**Films that contain tungsten: selection by surface energy**

This search covers 11 films that contain tungsten. The target is a surface energy of 2.86 J/m², within 0.03 J/m², calculated with EAM in LAMMPS for one candidate at a time.

For each candidate, previous calculations provide the mean nearest-neighbour distance, as shown below.

| candidate | crystal structure | film | mean nearest-neighbour distance (Å) |
|---|---|---|---|
| W3Mo2(110) | I4/mmm | 4.4 Å | 2.6905 |
| TaW(100) | Cmmm | 6.5 Å | 2.7539 |
| Ta2W3Mo(010) | Cmm2 | 6.8 Å | 2.7427 |
| WMo6(110) | C2/m | 12.9 Å | 2.6948 |
| TiW4(100) | C2/m | 19.2 Å | 2.7126 |
| W2Mo5(0001) | R-3m | 6.3 Å | 2.6698 |
| AuW(110) | CsCl type | 13.6 Å | 2.7853 |
| ReW3(0001) | R-3m | 3.6 Å | 2.5829 |
| W5Mo(010) | Cmmm | 8.9 Å | 2.7185 |
| W5Mo2(100) | Fmmm | 6.3 Å | 2.7210 |
| W2Mo(110) | Cmme | 3.8 Å | 2.6268 |

Previous calculations on films that contain tungsten show a tendency for the surface energy to be lower when the mean nearest-neighbour distance is larger, and this informs the selection.

1. First, AuW(110) is calculated, giving 1.09 J/m².
2. As the value is below the target, ReW3(0001) is tried next, having a smaller mean nearest-neighbour distance (2.5829 Å). It yields 3.07 J/m².
3. The last two results, joined by a straight line, point to a mean nearest-neighbour distance near 2.6044 Å. The closest remaining candidate, W2Mo(110) (2.6268 Å), gives 2.88 J/m².

This matches the target of 2.86 J/m² within the tolerance, so the search is complete.